The question is at which thickness of a film with (100) faces the minimum direct gap of Cs2SnCl6 (Fm-3m) reaches 2.657 eV, within 0.006 eV. Calculations with PBE in GPAW answer it. Only the settings 3.8, 7.6, 11.4 and 15.2 Å are available for runs.

At 7.6 Å, the first run gives 2.871 eV. The value is too high. A single run cannot show the direction. So a second run is made at 15.2 Å, giving 2.644 eV. The target is bracketed by 7.6 Å and 15.2 Å. A run at 11.4 Å follows. It gives 2.658 eV. This value is within the tolerance around the target of 2.657 eV. The search is complete after three runs.

The table below lists all runs described above, in the order in which they were made.

| thickness (Å) | minimum direct gap (eV) |
|---|---|
| 7.6 | 2.871 |
| 15.2 | 2.644 |
| 11.4 | 2.658 |